Searching among crystals of space group P4/mmm for a target lattice parameter a

Here the question was which of 11 crystals of space group P4/mmm reaches a lattice parameter a of 4.175 Å, to within 0.010 Å. The candidates were done one after another with PBEsol+U in the unnamed code. For each candidate, the mean atomic mass is already known, as listed below.

```
candidate  mean atomic mass (u)
Ca2TiSnO6                 34.27
HfTiO4                    48.39
Ba2ZrSnO6                 58.06
KLaZr2O6                  45.64
NbPb2BiO6                 81.23
KLaTi2O6                  36.97
ScFeBi2O6                 61.48
Ba2ZrHfO6                 64.04
Ba2HfTiO6                 59.70
KLaSn2O6                  51.14
Ba2ZrTiO6                 50.97
```

For crystals of space group P4/mmm, earlier results suggest a trend: the mean atomic mass and the lattice parameter a tend to rise together, so those with a higher mean atomic mass mostly have a larger lattice parameter a. This guides which one to pick.

The first candidate is KLaTi2O6, and its lattice parameter a comes out at 3.893 Å. That is too low, so the next candidate should have a higher mean atomic mass: Ba2ZrSnO6, with a mean atomic mass of 58.06 u. It gives 4.163 Å. From a linear estimate based on the last two results, a mean atomic mass of about 59.00 u is needed. Among the remaining crystals Ba2HfTiO6, at 59.70 u, is nearest to that. It gives 4.085 Å. This time the rule of thumb failed: Ba2HfTiO6 ended up further from the target. Clearly there is more to it than the mean atomic mass, but the search continues. Since the value falls short, the next candidate is Ba2ZrHfO6, whose mean atomic mass of 64.04 u is higher. The result is 4.169 Å. This is close enough to the target of 4.175 Å, so the search ends here, after four runs.